We search among 9 rubidium-doped crystals for one with a change in volume per atom of -0.5 % within 0.1 %, computing one candidate at a time with PBE in Quantum ESPRESSO 7.5.

We take the distance to the site's neighbours of each candidate from earlier calculations and collect it in the table below.

```
candidate  crystal structure                                                                defect  mean distance to neighbours (Å)
KNaTiF6                F-43m                                            Rb-doped, cell of 36 atoms                           3.0282
Cs                       hcp                                            Rb-doped, cell of 36 atoms                           5.4470
CsCdF3      cubic perovskite                                            Rb-doped, cell of 40 atoms                           3.1845
KBiF6                   Ia-3                                            Rb-doped, cell of 32 atoms                           2.8482
KAu5                  P6/mmm                                            Rb-doped, cell of 36 atoms                           3.5970
K2PtF6                 P-3m1                                            Rb-doped, cell of 54 atoms                           3.0072
BaTiO3                   R3m  Rb-doped, −1.6% biaxial strain in the (0001) plane, cell of 35 atoms                           2.8878
CsK3Cl4                 C2/m                                            Rb-doped, cell of 32 atoms                           3.3207
CsLiSO4                 P6_3                                            Rb-doped, cell of 28 atoms                           3.1576
```

Among rubidium-doped crystals, a larger distance to the site's neighbours has mostly gone together with a smaller change in volume per atom in earlier results, and the search makes use of this.

The search opens with Rb-doped K2PtF6. Its change in volume per atom is 1.1 %. To lower the result, we pick Rb-doped KAu5, whose distance to the site's neighbours is larger at 3.5970 Å. The calculation gives 0.5 %. Since the result is too high, we go to a larger distance to the site's neighbours: Rb-doped Cs, at 5.4470 Å, gives -0.5 %. This crystal is the one the search looks for, and the search ends after three runs.